Calculations with PET-OMAD-S in UPET determine at which share of As replaced by Sb the lattice parameter b of Ga2InAs2P (Imm2) comes to 12.5429 Å within 0.0300 Å. The available settings are limited to 0, 25, 50, 75 and 100 %.

The first run, at 0 %, gives 12.1260 Å. Because the first run already sits at the end of the available range and its result is too low, the search continues on the one remaining side with 25 %, which yields 12.2679 Å. A linear estimate from the last two runs places the target near 73 %. We run the closest available setting, 75 %, and obtain 12.5464 Å. This lies within the tolerance of the target, and the search ends here.

All runs from the procedure above appear in the following table in the order we carried them out.

| share replaced (%) | b (Å) |
|---|---|
| 0 | 12.1260 |
| 25 | 12.2679 |
| 75 | 12.5464 |